Share of Ba replaced by Ca as a means of setting the volume per atom of BaPb2 (Pnma)

This entry records the search for the share of Ba replaced by Ca at which the volume per atom of BaPb2 (Pnma) reaches 38.393 Å³, within 0.400 Å³. Each run is a PET-MAD-S 1.6 calculation performed in UPET. Calculations are available only at the following settings: 0, 12.5, 50, 87.5 and 100 %.

The initial setting is 100 %, and the corresponding result is 30.843 Å³.
At the extreme setting used first, the value was too low. This leaves only the settings on one side to be tried. The run at 87.5 % gives 31.667 Å³.
The direction of the last step was correct, but its size was too small. Continuing in the same direction, the run at 50 % gives 33.779 Å³.
The last step moved the value in the right direction but not far enough, so the next run is made further on, at 0 %. It gives 38.435 Å³.
The result is within the tolerance, so no further run is needed. In total, four runs were made.
If the runs are interpolated, a value of precisely 38.393 Å³ corresponds to a setting of approximately 0.5 %.

A complete list of the runs, arranged in the order in which they were made, is given in the table below.

```
share replaced (%)  volume per atom (Å³)
100                               30.843
87.5                              31.667
50                                33.779
0                                 38.435
```